Search for a target maximum zone-centre phonon frequency without LO shift among crystals of space group Pm-3m

This entry documents a search among 12 crystals of space group Pm-3m for a maximum zone-centre phonon frequency without LO shift of 565 cm⁻¹ (tolerance 20 cm⁻¹), evaluating candidates individually with PBEsol in VASP. The mean nearest-neighbour distance of each candidate is known from earlier calculations and is listed below.

```
candidate,mean nearest-neighbour distance (Å)
SnPb3Te4,3.20
Li3ClO,2.08
Sc4C3N,2.30
BaCa3O,2.85
Nb4N,2.30
Sr4SeS3,3.02
Sc4O,2.43
Li3OF,1.98
Ca3AsCl3,2.85
TaO,2.10
VO,1.94
CoRu3Si8,2.32
```

The search draws on a tendency seen in earlier results for crystals of space group Pm-3m, where those with a larger mean nearest-neighbour distance mostly have a lower maximum zone-centre phonon frequency without LO shift.

The search starts with Li3OF, which gives 771 cm⁻¹.

The value is above the target. Next comes a crystal with a larger mean nearest-neighbour distance: CoRu3Si8, at 2.32 Å. Its result is 368 cm⁻¹.

A linear estimate from the last two results places the target near a mean nearest-neighbour distance of 2.15 Å. The closest remaining candidate is TaO, at 2.10 Å, which yields 529 cm⁻¹.

A straight line through the last two results puts the target at a mean nearest-neighbour distance of about 2.05 Å. Of the remaining candidates, Li3ClO comes nearest (2.08 Å) and gives 567 cm⁻¹.

This crystal is the one that was sought, and the search ends here.